Here is how I searched 13 crystals that contain molybdenum for a density of states near the Fermi level of 0.64 states/eV per atom, within 0.02 states/eV per atom. The runs used PBE in GPAW 26.7.0, one candidate at a time. Before these runs, the structures were relaxed with a different method, r2SCAN. These are the known mean atomic masses of the candidates:

```
candidate	mean atomic mass (u)
HfMoN2 (P-6m2)	75.6
Ta3WMo2 (Amm2)	153.1
NbPt2Mo (Pm)	144.8
MoAs2 (C2/m)	81.9
Hf2Ru3MoSi3 (Amm2)	93.4
MoAsP (Cm)	67.3
WMoO6 (P4/mmm)	47.0
WMoO5 (Amm2)	51.4
WMoN (I-4m2)	97.9
Nb2Ru3MoSi3 (Amm2)	74.4
HfMo2CN2 (P3m1)	68.4
ZrHfMo2N4 (Pmm2)	64.7
Ta2Ru3MoSi3 (Amm2)	93.9
```

Earlier results help here. For crystals that contain molybdenum, those with a higher mean atomic mass mostly show a higher density of states near the Fermi level. So the mean atomic mass guides the search.

The first run was for WMoO6. It gave a density of states near the Fermi level of 0.08 states/eV per atom. The result was below the target. So I went to a higher mean atomic mass and chose WMoN (97.9 u). That gave 0.64 states/eV per atom. That matches 0.64 states/eV per atom within the tolerance. This is the one. It took two runs.